The aim was to find which of 8 crystals of two elements had a formation energy of -2.46 eV/atom, within 0.09 eV/atom. The formation energy was calculated for one candidate at a time with r2SCAN+rVV10 in the unnamed code. The volume per atom of each candidate was known from earlier calculations and is listed below.

```
candidate          volume per atom (Å³)
SrO (zinc blende)                  21.5
Rh2Ge (Pnma)                       13.8
PbSe (Cmcm)                        28.4
CaO (CsCl type)                    12.1
CdS (rock salt)                    20.0
BeI2 (Ibam)                        34.0
V2O5 (P2_1/m)                      11.1
CsH (rock salt)                    31.1
```

Earlier results for crystals of two elements showed that those with a larger volume per atom mostly had a higher formation energy. This trend guided the choice of candidates. The first calculation, for PbSe, returned -0.63 eV/atom. Too high. A smaller volume per atom was sought, and Rh2Ge, at 13.8 Å³, gave -0.48 eV/atom. With Rh2Ge the result moved away from the target, contrary to the rule of thumb. More than the volume per atom was involved, so the search went on. Since the value exceeded the target, V2O5 was chosen for its smaller volume per atom of 11.1 Å³. Its result was -2.49 eV/atom. It matched -2.46 eV/atom within the tolerance, which identified it as the crystal looked for. The search took three runs.